## Which of the crystals that contain nitrogen has the wanted Fermi velocity?

We looked for a crystal among 9 crystals that contain nitrogen whose Fermi velocity is 10.6 ×10⁵ m/s, with a tolerance of 0.2 ×10⁵ m/s. Each candidate was calculated in turn with PW91 in Quantum ESPRESSO. For the crystal structures we relied on a previous relaxation done with PBE.

Here is the mean atomic mass of each candidate, which is known before the search starts.

```
candidate  structure  mean atomic mass (u)
MoN          WC type                  55.0
TiMoCN           R3m                  42.5
Ti2CN           R-3m                  30.4
WMoN2          P-3m1                  77.0
NbVN2          P-6m2                  43.0
NbN        NiAs type                  53.5
Hf2CN           R-3m                  95.7
NbN         wurtzite                  53.5
HfN        rock salt                  96.2
```

To pick candidates, we used a trend from earlier results for crystals that contain nitrogen. There, a higher mean atomic mass mostly comes with a higher Fermi velocity.

1. For Hf2CN, our first candidate, we get a Fermi velocity of 8.9 ×10⁵ m/s.
2. The value is below the target, so we picked HfN, which has a higher mean atomic mass (96.2 u). Its result is 10.6 ×10⁵ m/s.

So this is the crystal we were looking for.